# Candidate selection for a required effective electron mass among crystals that contain tellurium

We require a crystal, from 10 crystals that contain tellurium, whose effective electron mass is 0.044 mₑ (tolerance 0.010 mₑ). Each candidate is calculated in turn with GPAW at the GLLB-SC level. Relaxed structures from r2SCAN served as the starting point for these calculations. Values of band gap from earlier calculations are available for all candidates and are given here.

| candidate | band gap (eV) |
|---|---|
| SrMgTe2 (R-3m) | 3.448 |
| Mg3CdTeS3 (P3m1) | 2.164 |
| ZnBeTe2 (P3m1) | 2.729 |
| ZnCd3TeSe3 (Amm2) | 1.306 |
| ZnCd3Te4 (Cm) | 1.360 |
| SrGa2Te4 (Cccm) | 1.105 |
| Cd4Te2SeS (P-42m) | 1.200 |
| Zn2BeHg3Te6 (Cm) | 0.540 |
| Cd6TeSe3S2 (Pm) | 1.088 |
| ZnCdHgTe3 (Imm2) | 0.639 |

Among crystals that contain tellurium, a larger band gap has generally gone with a larger effective electron mass in earlier results, and the search is steered accordingly.

The first candidate is Cd4Te2SeS, with an effective electron mass of 0.096 mₑ.

The value exceeds the target. We therefore moved to ZnCdHgTe3, whose band gap is smaller at 0.639 eV, and obtained 0.044 mₑ.

That matches the target of 0.044 mₑ, so this is the crystal being looked for.